Finding the strain along [001] under uniaxial stress that gives Cd2Sb2O7 (Fd-3m) the wanted band gap

Our question is this: which strain along [001] under uniaxial stress brings the band gap of Cd2Sb2O7 (Fd-3m) to 0.51 eV, to within 0.01 eV? To find out, we run calculations with PBEsol in ABINIT. Only the settings 0, +1, +2 and +3 % can be used for the runs, so we have to pick from this list.

The calculation at +2 % comes first and gives 0.46 eV. That is too low, and one run alone does not tell us which way to go, so we make a second run at +3 %. It gives 0.41 eV. With a straight line through the two latest results, we expect the target near +1.0 %. The nearest setting we have is +1 %, and there we get 0.51 eV. That is close enough to the target of 0.51 eV, so the search stops here after three runs.

The table below lists every run described above, in the order in which it was made.

```
strain (%)	band gap (eV)
2	0.46
3	0.41
1	0.51
```